At which biaxial strain in the (001) plane does the minimum direct gap of MgO (rock salt) reach 7.08 eV, within 0.02 eV? Calculations with G0W0@PBE in ABINIT answer this. Before these calculations were made, the structures were relaxed with PBEsol, a different method. Calculations are available only at the following settings: 0, +0.8, +1.6 and +2.4 %.

We begin at 0 % and obtain 7.22 eV. A value that is too high at the very edge of the range leaves only one side to search. Of the settings on that side, +0.8 % comes next. It gives 7.07 eV. This lies within the tolerance of the target, so the search ends after two runs.